The task is to find, among 15 crystals that contain tantalum, a crystal whose minimum direct gap is 2.47 eV within 0.10 eV. I run WC in FLEUR for one candidate after another. For the structures themselves I relied on a prior relaxation with PBEsol.

The mean atomic mass is known for all candidates. The table below shows it.

| candidate | structure | mean atomic mass (u) |
|---|---|---|
| CaTa2O6 | P-31m | 55 |
| Sr2TaGaO6 | Fm-3m | 52 |
| Ta2Cd2O7 | Fd-3m | 64 |
| TaCu3As2I2 | Cmm2 | 97 |
| TaN | I4_1md | 97 |
| TaAlFe2 | Heusler | 80 |
| ScTaO4 | Cmmm | 48 |
| Ba2TaBiO6 | R-3 | 76 |
| K2TaNbO6 | Fm-3m | 45 |
| Ba2ScTaO6 | P4/mmm | 60 |
| Li2TaSbO6 | R3 | 41 |
| TaRuCN | R3m | 77 |
| TaPb2BiO6 | C2/m | 90 |
| Ba2YTaO6 | Fm-3m | 64 |
| Na2TaNbO6 | P4/mmm | 42 |

Among crystals that contain tantalum, earlier results show that a higher mean atomic mass mostly comes with a smaller minimum direct gap. So I use the mean atomic mass to decide which candidate to try.

The first candidate is TaPb2BiO6, and its minimum direct gap comes out as 2.12 eV.

I need a higher value, so I go to a crystal with a lower mean atomic mass. For TaAlFe2, with 80 u, I get 0.32 eV.

With TaAlFe2 I am further from the target than before, against the rule of thumb. Mean atomic mass is not all that matters here, and I keep searching. Since the value is too low, I move to ScTaO4, whose mean atomic mass is lower at 48 u. The result is 2.60 eV.

By a straight line through the two latest results, the target should lie at a mean atomic mass near 50 u. The remaining crystal closest to this is Sr2TaGaO6 (52 u). Its result is 3.99 eV.

The rule of thumb fails for Sr2TaGaO6, whose result moved away from the target. Clearly mean atomic mass does not decide everything. I continue. I need a lower value, so I go to a crystal with a higher mean atomic mass. For Ba2TaBiO6, with 76 u, I get 2.50 eV.

So this crystal is the one I wanted, and I stop here.